# On the strain along [010] under uniaxial stress required for a given uniaxial stress of MgZnSiO4 (Imma)

I searched for the strain along [010] under uniaxial stress that gives MgZnSiO4 (Imma) a uniaxial stress of -2.6 GPa, accepting a deviation of 0.5 GPa. All runs used MACE-MPA-0 with MACE. The available settings are limited to -2.4, -1.2, +1.2 and +2.4 %, so the answer has to be taken from among these.

At -2.4 %, the calculation gives -5.5 GPa. At this point the result is too low. It is known that more stretching needs more tensile stress, so the search moves to +1.2 %. This gives 2.3 GPa. Linearly, the target would be reached at about -1.1 %. The nearest setting available is -1.2 %, and it yields -2.6 GPa. That is close enough to the target of -2.6 GPa, and the search concludes after three runs.